**Finding the strain along [11-20] under uniaxial stress that gives HgSnN2 (R3m) its wanted density**

For HgSnN2 (R3m), we search for the strain along [11-20] under uniaxial stress that brings the density to 8.894 g/cm³, within 0.006 g/cm³. Each run uses PET-MAD-S 1.6 in UPET 0.3.1. Only the settings -2.4, -1.2, 0, +1.2 and +2.4 % are available for a run, and the search stays within them.

Starting at 0 %, we find 8.825 g/cm³. So far the value is too low. We know that stretching a crystal usually lowers its density. This points to −1.2 % as the next setting, and it yields 8.858 g/cm³. A linear estimate gives about −2.5 %. Since −2.4 % is the nearest available setting, we run it and get 8.898 g/cm³. This lies within the tolerance, so the search stops after three runs.